We ask at which strain along [001] under uniaxial stress the maximum atomic spin moment of Li2TiNiS4 (P2/m) reaches 0.21 μB, within 0.01 μB, and answer this with calculations using PBEsol in VASP. Runs are available at -2, -1, 0, +1 and +2 % and at no other settings.

Starting at 0 %, we find 0.26 μB. We need a second point to find the direction, as the result is too high. At +2 %, the calculation yields 0.21 μB. With this result inside the tolerance, the search concludes.